The target was a volume per atom of 18.28 Å³ for ZnS (zinc blende), within 0.10 Å³, reached by varying the pressure. The calculations used PBEsol in the unnamed plane-wave code. Runs were possible only at -1, 0, 4.5 and 15 GPa.

The search started at 0 GPa, which gave 19.21 Å³. The last value came out too high. As pressure lowers the volume per atom, the appropriate side was clear, and 15 GPa produced 16.71 Å³. From a straight line through the last two points, the target lay at about 5.6 GPa. A run at the nearest available setting, 4.5 GPa, returned 18.26 Å³. That met the target of 18.28 Å³ within the tolerance, which closed the search.